Volume per atom of TiTaCo2Rh2Ru2 (Pmmm) as a function of biaxial strain in the (001) plane

The task is to find the biaxial strain in the (001) plane at which the volume per atom of TiTaCo2Rh2Ru2 (Pmmm) reaches 13.32 Å³, within 0.03 Å³. PBEsol calculations in VASP 6.6.1 provide the answer. The setup permits calculations at -2.4, -1.2, 0, +1.2 and +2.4 % and at no other settings.

Starting at 0 %, the result is 13.15 Å³.

The current result is too low, and stretching a crystal usually gives it more volume. The search therefore tries +1.2 % next and obtains 13.30 Å³.

This lies within the tolerance around the target of 13.32 Å³, so the search stops after two runs.